Among crystals that contain lanthanum: which crystal has the elastic constant C44 we need

Our candidates are 11 crystals that contain lanthanum. The goal is an elastic constant C44 of 43.4 GPa, within 2.0 GPa. Each calculation uses SevenNet-0 in SevenNet and covers one crystal.

The table below lists the mean nearest-neighbour distance for every candidate, taken from earlier calculations.

\begin{tabular}{lrr}
\hline
candidate & structure & mean nearest-neighbour distance (Å) \\
\hline
La2AlInO6 & R-3 & 2.05 \\
LaGaCd & P-6m2 & 2.98 \\
LaFe2BiO6 & R3 & 2.09 \\
LaScIn2O6 & R3 & 2.15 \\
NaLaHf2O6 & P4/mmm & 2.21 \\
LaAuSi & I4\_1md & 2.77 \\
CaLaBi & I4/mmm & 3.26 \\
LaFeS3 & cubic perovskite & 2.45 \\
CaLaTiAlO6 & F-43m & 2.06 \\
BaLaNi2O6 & P4/mmm & 2.12 \\
La2Ti3PdO10 & I-4m2 & 2.01 \\
\hline
\end{tabular}

Among crystals that contain lanthanum, a larger mean nearest-neighbour distance mostly goes with a lower elastic constant C44, according to earlier results. That helps us pick the next candidate.

1. First candidate: LaGaCd. Its elastic constant C44 is 12.8 GPa.
2. The result is too low. We move to a smaller mean nearest-neighbour distance and take LaFeS3 (2.45 Å). It gives 18.1 GPa.
3. We are below the target. So we look for a smaller mean nearest-neighbour distance. La2AlInO6, at 2.05 Å, gives 41.7 GPa.

The search is over after three runs: this crystal is the one we were looking for.